Selecting among crystals that contain aluminium by minimum direct gap

We screened 12 crystals that contain aluminium for a minimum direct gap of 0.844 eV, within 0.100 eV, by calculating one candidate at a time with optB88-vdW in CP2K.

Each candidate is listed below together with its known mean atomic mass.

| candidate | structure | mean atomic mass (u) |
|---|---|---|
| LiAlSe2 | I-42d | 47.97 |
| Al3AsP2 | P3m1 | 36.30 |
| Al2Au2SeS3 | C2 | 77.88 |
| Al5As4P | Imm2 | 46.56 |
| Sc2Al3GaN6 | Cm | 27.05 |
| AlGaIn2P4 | Pm | 56.28 |
| AlIn2N3 | Immm | 49.77 |
| AlInAsP | R3m | 61.92 |
| Al2Cu2SeS3 | C2 | 44.53 |
| Al4As3P | P-43m | 45.46 |
| Al6GaSbAs6 | R3m | 57.35 |
| AlBN2 | P-4m2 | 16.45 |

For crystals that contain aluminium, earlier results indicated that the minimum direct gap was mostly smaller when the mean atomic mass was higher. The choice of candidates followed this trend.

The first candidate was Al6GaSbAs6, with a calculated minimum direct gap of 0.234 eV.

To raise the result, we selected Al5As4P, whose mean atomic mass of 46.56 u was lower, and obtained 1.706 eV.

Drawing a straight line through the last two results gave an estimated mean atomic mass of about 52.88 u. The closest remaining candidate was AlIn2N3, with 49.77 u, which gave 0.776 eV.

The result met the target of 0.844 eV within the tolerance, and this crystal was taken as the one sought.